Using SevenNet-0 in SevenNet, we calculate the density of 9 crystals that contain oxygen one at a time until we find one that reaches 8.34 g/cm³ within 0.09 g/cm³.

To steer the search we use the mean atomic mass, which is already known for every candidate, as shown in the table below.

```
candidate   structure  mean atomic mass (u)
HfTi3O8          Pmmm                    38
ZrHfGe2O8          Pm                    45
Sr3Hf2O7       I4/mmm                    61
In2SiGeO7          Pm                    40
ZrNbSi2O8       I-4m2                    31
NaLiAl2O4      C222_1                    18
MgCd5O6            Cm                    57
ZrTiSiSnO8      I-4m2                    34
Ta2PdO6      P4_2/mnm                    63
```

Earlier results for crystals that contain oxygen show that those with a higher mean atomic mass mostly have a higher density, and this guides our choice among the candidates.

For the first candidate, ZrTiSiSnO8, the density comes to 4.81 g/cm³. Since the value is too low, the search turns to a higher mean atomic mass, choosing Ta2PdO6 (63 u). It gives 8.40 g/cm³. Since this is within the tolerance of the target, this crystal is the one we were looking for.